### Share of In replaced by Ga needed for a chosen lattice parameter c in Sc2AlInN4 (P2/m)

The aim here is to find the share of In replaced by Ga at which Sc2AlInN4 (P2/m) has a lattice parameter c of 5.3802 Å, give or take 0.0070 Å. Each run uses PBEsol in VASP 6.6.1. Runs can be done only at 0, 33.3, 66.7 and 100 %, and at no other settings.

The search opens with a run at 33.3 %. The result is 5.4236 Å.
The value is too high so far. One run is not enough to tell which direction helps, so we try 66.7 % next, which gives 5.3754 Å.
So the answer is 66.7 %, with a result of 5.3754 Å. It took two runs to get there.
An interpolation between the runs puts the exact value of 5.3802 Å at about 63.4 %.